At which strain along [100] under uniaxial stress does the mean nearest-neighbour distance of AlGaIn2As4 (Pm) reach 2.540 Å, within 0.001 Å? Calculations with SevenNet-l3i5 in SevenNet should answer this. The available settings are 0, +0.5, +1 and +1.5 %, and no others.

A first run at 0 % comes out at 2.537 Å. So far the result is too low. We know that stretching a crystal usually moves its atoms apart. That points to +1 %, which gives 2.543 Å.

A straight line through the last two runs reaches the target at about +0.50 %. The nearest available setting is +0.5 %, which gives 2.540 Å. That matches 2.540 Å within the tolerance, so no more runs are needed.